At what biaxial strain in the (0001) plane does the band gap of GaInN2 (R-3m) reach 1.777 eV, within 0.010 eV? Calculations with HSE06@PBE in GPAW 26.7.0 answer this question. The crystal structures had been relaxed beforehand with a different method, PBEsol. Runs are possible at -3, -2, -1 and 0 % and at no other setting.

At 0 %, the calculation yields 1.537 eV. The opening run sat at one end of the range of settings. Its value is too low. This leaves only the settings on one side. The search continues with -2 %, which yields 1.776 eV. This meets the target of 1.777 eV. The setting is -2 %, with a value of 1.776 eV, found after two runs.